We look for the biaxial strain in the (001) plane that gives Cu2HgSnSe4 (I-4) a density of 6.09 g/cm³, within 0.01 g/cm³. Each run is a PBE calculation in VASP. Runs were possible at a fixed set of settings only. These were -2, -1, 0, +1 and +2 %.

The search begins at 0 %, with a result of 6.17 g/cm³. The search tries +2 % next and gets 6.09 g/cm³. The reason for this choice is simple. The value was too high, and stretching a crystal usually lowers its density. The value is within the tolerance. No further runs are needed.